Screening of crystals of space group C2 for a target longitudinal speed of sound

A longitudinal speed of sound of 3.52 km/s, within 0.10 km/s, is the target for a search among 14 crystals of space group C2. Each candidate is calculated in turn with SevenNet-l3i5 in SevenNet 0.13.0.

Earlier calculations give the volume per atom of every candidate, as listed in the following table.

\begin{tabular}{lr}
\hline
candidate & volume per atom (Å³) \\
\hline
K4ZrHfF12 & 15.118 \\
PtSn3Se2S6 & 24.175 \\
HfSi2Ge2Sn3O16 & 10.417 \\
La2TaNbO8 & 14.174 \\
LaYTa2O8 & 13.354 \\
Mg2Se3C2O3 & 20.365 \\
SiSn3O8 & 13.387 \\
B3AsO6 & 11.341 \\
B3SbO6 & 11.772 \\
Y2TaNbO8 & 12.715 \\
TiMoN & 12.145 \\
Sc2TaNbO8 & 11.402 \\
ScGaSi2O7 & 11.171 \\
Si2GeSnO8 & 16.275 \\
\hline
\end{tabular}

For crystals of space group C2, earlier results indicate that the longitudinal speed of sound is mostly lower where the volume per atom is larger. Candidates are chosen accordingly. The first candidate is TiMoN, with a calculated longitudinal speed of sound of 6.82 km/s. A larger volume per atom is sought because the last value is too high. The candidate PtSn3Se2S6 (24.175 Å³) is taken and gives 3.35 km/s. As the last value lies below the target, Si2GeSnO8, with a smaller volume per atom of 16.275 Å³, follows. It yields 3.70 km/s. The last two results, joined by a straight line, point to a volume per atom of about 20.338 Å³. The candidate Mg2Se3C2O3, with 20.365 Å³, lies closest and gives 3.58 km/s. This result is close enough to 3.52 km/s, and the crystal is taken as the one sought. In total, four runs were made.